**Search over pressure for a prescribed lattice thermal conductivity at 300 K of BPO4 (I-4)**

This search determines the pressure that brings the lattice thermal conductivity at 300 K of BPO4 (I-4) to 48 W/(m K), within 1 W/(m K). Calculations use PBEsol and are performed in VASP. Runs are available only at the following settings: 0, 1.5, 3 and 4.5 GPa.

Run 1, at 3 GPa: 55 W/(m K).

Since the value exceeds the target and a single point gives no slope, a run at 1.5 GPa follows. Result: 52 W/(m K).

The last two results, joined by a straight line, put the target near -0.5 GPa. The run is made at 0 GPa, the closest available setting, and gives 48 W/(m K).

The tolerance is met. No further runs are made.